At which pressure does the elastic constant C11 of Na2O (antifluorite) come to 128.44 GPa, within 2.00 GPa? Calculations with PET-OMAD-S in UPET give the answer. Results can be looked up for the settings 0, 2.5, 5 and 7.5 GPa, but not for any intermediate setting.

A first calculation at 0 GPa yields 105.67 GPa. With the first run at the edge of the range and its value too low, there is just one direction left. We continue with 5 GPa and obtain 128.85 GPa. That is close enough to the target of 128.44 GPa, and the search ends after two runs.